The goal is to find, among 10 crystals of space group C2/m that contain oxygen, a crystal whose minimum direct gap is 0.749 eV to within 0.100 eV. The minimum direct gap was computed with LDA in VASP, candidate by candidate. Structural relaxation was done separately, with r2SCAN, before any of these values were calculated.

Known mean atomic mass for all candidates:

\begin{tabular}{lr}
\hline
candidate & mean atomic mass (u) \\
\hline
Si3SnO8 & 28 \\
In2O3 & 56 \\
TiSi3O8 & 22 \\
Na2CO3 & 18 \\
MgV2O6 & 25 \\
GaInCu2O4 & 47 \\
GaInAg2O4 & 58 \\
InCu7O4 & 52 \\
ZrSi3O8 & 25 \\
Ca3V2O8 & 27 \\
\hline
\end{tabular}

Looking at earlier results for crystals of space group C2/m that contain oxygen, those with a higher mean atomic mass tend to have a smaller minimum direct gap. I used that to pick candidates. Si3SnO8 comes first, at 3.435 eV. That's too high, so next is a crystal with a higher mean atomic mass: GaInAg2O4, at 58 u. It gives 0.841 eV. This one meets the target of 0.749 eV, so the search ends here after two runs.